### Adjusting strain along [001] under uniaxial stress to reach a target uniaxial stress for SrCu2O3 (Cmmm)

At which strain along [001] under uniaxial stress does the uniaxial stress of SrCu2O3 (Cmmm) equal 3.0 GPa, within 0.3 GPa? r2SCAN calculations in VASP are used to answer this. Runs are available at -3, -1.5, +1.5 and +3 % and at no intermediate or further settings.

The first run, at -1.5 %, gives -1.6 GPa.
So far the result is too low. From physics, more stretching needs more tensile stress. Accordingly, +1.5 % was run next, and it gave 1.5 GPa.
A linear estimate from the last two results gives about +3.0 %. The closest setting that can be used is +3 %, and it gives 2.9 GPa.
This is within the tolerance, so the search ends after three runs.